To find out at which share of Ga replaced by In the lattice parameter c of GaAlP2 (R3m) equals 19.502 Å within 0.030 Å, a series of GFN1-xTB runs was made in tblite. The available runs cover 0, 33.3, 66.7 and 100 %, and nothing in between or beyond.

Starting at 100 %, we get 19.929 Å.
An extreme setting was tried first. The value there is too high. Only one direction is left open. Setting 33.3 % is run next. It yields 19.507 Å.
That counts as a match for the target, and the search ends here after two runs.